The aim is to find the strain along [0001] under uniaxial stress at which the volume per atom of Fe2Co3Pt (P-3m1) comes to 11.28 Å³, within 0.01 Å³. Calculations with EAM in LAMMPS 22 Jul 2025 are used for this. Calculations are possible at -2.4, -1.2, 0, +1.2 and +2.4 % and at no other settings.

Starting at 0 %, the result is 11.42 Å³.

It is known that stretching a crystal usually gives it more volume. With the current value too high, this points to −2.4 % as the next setting, which gives 11.28 Å³. The target is 11.28 Å³, and this result falls within the tolerance. The search ends after two runs.